Goal: an in-plane stress of 0.569 GPa for Cd6Te3SeS2 (Cm), within 0.100 GPa, by varying the biaxial strain in the (001) plane. All runs use LDA in VASP. Only the settings -2, -1, +1 and +2 % are available for runs.

Starting at −2 %, the result is −1.349 GPa.
It is known that more stretching needs more tensile stress. As the value so far is too low, +1 % is chosen next and yields 0.630 GPa.
This is within the tolerance, so the search ends.
Interpolation between the runs puts an exact 0.569 GPa at about +0.91 %.